Which share of Te replaced by S gives CdTe (zinc blende) a Poisson's ratio of 0.3663, within 0.0008? Runs with PBEsol in VASP settle it. No setting other than 0, 25, 50, 75 and 100 % can be run.

At 100 %, the first result is 0.3716.

The first run used an end setting of the range and its result was too high, so only settings on one side remain. The next is 50 %, which gives 0.3646.

The results at 50 % and 100 % lie on either side of the target. The intermediate setting 75 % gives 0.3665.

That meets the target 0.3663 within the tolerance. Search complete after three runs.

For exactly 0.3663, interpolation between the runs suggests about 72.4 %.